## Finding the biaxial strain in the (0001) plane at which V4AlC3 (P6_3/mmc) reaches a target density of states near the Fermi level

To locate the biaxial strain in the (0001) plane at which V4AlC3 (P6_3/mmc) attains a density of states near the Fermi level of 0.57 states/eV per atom within 0.01 states/eV per atom, we performed PBE calculations in GPAW at several settings. The setup permits computations at 0, +1.5, +3 and +4.5 %, and no further settings are included in the series.

The first run, at +3 %, gives 0.51 states/eV per atom.
Because the value is too low and the direction of the change is not yet known, a second calculation is carried out at 0 %, giving 0.42 states/eV per atom.
The linear estimate from the last two runs places the target at roughly +5.0 %, so the next run is made at +4.5 %, the nearest setting available. It gives 0.58 states/eV per atom.
The run at +4.5 % gives 0.58 states/eV per atom, which is within the tolerance, so the search is complete after three runs.